**Screening films with (11-20) faces for a target electron affinity**

We search 10 films with (11-20) faces for an electron affinity of 3.38 eV, within 0.05 eV. One candidate is calculated at a time, with HSE06+D3(BJ) in VASP 6.6.1. Structure relaxation was done with PBEsol prior to the calculations listed here. Earlier calculations provide the band gap for all candidates, as listed here.

```json
[
  {"candidate": "Al4C3(11-20)", "crystal structure": "R-3m", "film": "6.7 Å", "band gap (eV)": 2.2},
  {"candidate": "AlGaSbP(11-20)", "crystal structure": "P3m1", "film": "8.2 Å", "band gap (eV)": 1.8},
  {"candidate": "MgO(11-20)", "crystal structure": "wurtzite", "film": "5.0 Å", "band gap (eV)": 4.2},
  {"candidate": "AlGaPN(11-20)", "crystal structure": "P3m1", "film": "5.2 Å", "band gap (eV)": 2.0},
  {"candidate": "Cd2HgSeS2(11-20)", "crystal structure": "P3m1", "film": "8.4 Å", "band gap (eV)": 2.1},
  {"candidate": "Li2Ag2BrCl3(11-20)", "crystal structure": "R3m", "film": "9.5 Å", "band gap (eV)": 3.8},
  {"candidate": "Ga3AlAs4(11-20)", "crystal structure": "P3m1", "film": "4.0 Å", "band gap (eV)": 2.5},
  {"candidate": "CdZnS2(11-20)", "crystal structure": "P3m1", "film": "5.9 Å", "band gap (eV)": 3.4},
  {"candidate": "LiInTe2(11-20)", "crystal structure": "P3m1", "film": "6.8 Å", "band gap (eV)": 2.0},
  {"candidate": "GaInSbP(11-20)", "crystal structure": "R3m", "film": "6.4 Å", "band gap (eV)": 0.8}
]
```

The search relies on a rule for films with (11-20) faces. From earlier results, those with a larger band gap mostly show a smaller electron affinity.

Candidate 1 is AlGaPN(11-20), with a result of 3.96 eV. This is too high. So a crystal with a larger band gap is next: Ga3AlAs4(11-20), with 2.5 eV. It gives 3.46 eV. Too high. We pick a candidate with a larger band gap, CdZnS2(11-20) (3.4 eV). The result is 3.34 eV. This is the one that was looked for. The search stops after three runs.